This memo reports a search for the biaxial strain in the (001) plane at which Mg3Zn3W2N8 (Pm) has a mean nearest-neighbour distance of 1.950 Å, to within 0.001 Å. All runs use SevenNet-l3i5 in SevenNet. Runs are available only at -1.5, 0, +1.5 and +3 %.

A first calculation at 0 % returns 1.956 Å. So far the value is too high, and stretching a crystal usually moves its atoms apart. On that basis -1.5 % is next. Outcome: 1.949 Å. That is within tolerance of the target, so the search stops here. Between the runs, interpolation puts exactly 1.950 Å at about -1.29 %.